### Adjusting strain along [001] under uniaxial stress to bring Ga3As2P (Cm) to a target transverse strain

For Ga3As2P (Cm) I look for the strain along [001] under uniaxial stress that brings the transverse strain to 0.300 %, give or take 0.060 %, using PBE in VASP 6.6.1. I can only run the calculations at -2.4, -1.2, +1.2 and +2.4 %.

Starting point: +1.2 %, giving −0.303 %.

The last result is too low, and a crystal that is stretched in one direction usually shrinks across it. I therefore chose −1.2 % as the next setting. Result: 0.317 %. That is inside the tolerance, and I need no further runs.